# Screening crystals that contain selenium for a target longitudinal speed of sound

The search covered 9 crystals that contain selenium, and the aim was a longitudinal speed of sound of 4.931 km/s, within 0.060 km/s. The longitudinal speed of sound was obtained for each candidate in turn with r2SCAN+D3(BJ) in GPAW 26.7.0. For every candidate, the mean atomic mass had been known beforehand. The values are given below.

```
candidate     structure  mean atomic mass (u)
CdSe        zinc blende                  95.7
Zn4TeSe3           Amm2                  78.3
Na2Ag2TeSe         P4mm                  78.0
Cd2SeS            P-4m2                  84.0
CdSe          NiAs type                  95.7
HgCdSe2           P-4m2                 117.7
Zn3HgSe2S2         P3m1                  77.3
ZnSe          rock salt                  72.2
Zn2SeS            P-4m2                  60.4
```

Earlier results for crystals that contain selenium had shown that those with a higher mean atomic mass mostly had a lower longitudinal speed of sound, and this guided the choice.

The first candidate was Zn4TeSe3, whose longitudinal speed of sound came out at 4.320 km/s. This was too low, so a crystal with a lower mean atomic mass was taken next: Zn2SeS, whose mean atomic mass was 60.4 u. It gave 4.970 km/s. This crystal matched the target, and the search was complete after two runs.